# A wanted volume per atom for LiO (P6_3/mmc): finding the right strain along [11-20] under uniaxial stress

Here it is shown how the strain along [11-20] under uniaxial stress can be found at which the volume per atom of LiO (P6_3/mmc) equals 8.34 Å³ to within 0.01 Å³. Each run is a calculation with PET-OMat-S in UPET 0.3.1. It should be kept in mind that runs are possible at -0.8, 0, +0.8 and +1.6 % and at no other settings.

The search is started at 0 %, where 8.26 Å³ is obtained. So far the result is too low. It is known that stretching a crystal usually gives it more volume. Accordingly, +0.8 % is tried next, and 8.30 Å³ is obtained.

A linear estimate from the last two runs puts the target at about +1.60 %. Since the nearest setting that can be used is +1.6 %, the next run is made there. It gives 8.34 Å³. The difference from the target, 8.34 Å³, is now within the tolerance, so the search can be ended.